Finding the biaxial strain in the (100) plane at which NiPtSi2 (Pmn2_1) attains a chosen in-plane stress

This section concerns the biaxial strain in the (100) plane needed for the in-plane stress of NiPtSi2 (Pmn2_1) to reach 2.6 GPa, within a tolerance of 0.3 GPa. I ran PBE calculations in VASP 6.6.1 at successive settings. Calculations can be carried out only at the following settings: -1.6, -0.8, +0.8 and +1.6 %.

The first run, at +0.8 %, gave 1.5 GPa. The value obtained so far was too low. Since more stretching needs more tensile stress, I chose +1.6 % as the next setting, which gave 2.7 GPa. With this value inside the tolerance, I stopped the search after two runs in total.